At which biaxial strain in the (001) plane does the mean nearest-neighbour distance of Cu2GeS3 (Cc) reach 2.253 Å, within 0.002 Å? Calculations with PBEsol in VASP answer this. Calculations are available only at the following settings: -1, 0, +1 and +2 %.

A first run at 0 % yields 2.239 Å. The value so far is too low. Since stretching a crystal usually moves its atoms apart, the next setting should lie on the side this indicates, so we try +2 %. It gives 2.259 Å. If we draw a straight line through the last two results, it meets the target near +1.4 %. We run at +1 %, the closest setting available, and obtain 2.249 Å. The target of 2.253 Å lies between the results for +1 % and +2 %, which are neighbouring settings, but neither result is within the tolerance. The closer of the two is +1 %, at 2.249 Å. A straight line between the two results reaches the target at about +1.4 %.